### Which biaxial strain in the (001) plane gives Si4Ge4PbC (Imm2) the density I wanted

To find the biaxial strain in the (001) plane that brings the density of Si4Ge4PbC (Imm2) to 4.71 g/cm³ (within 0.01 g/cm³), I ran a series of PBE calculations in the unnamed code. My runs are limited to 0, +1, +2 and +3 %, with nothing in between.

First I tried +2 %. That gives 4.76 g/cm³. The current value is too high. I went to +3 % because stretching a crystal usually lowers its density, and that run returned 4.71 g/cm³. That meets the target within the tolerance, after two runs.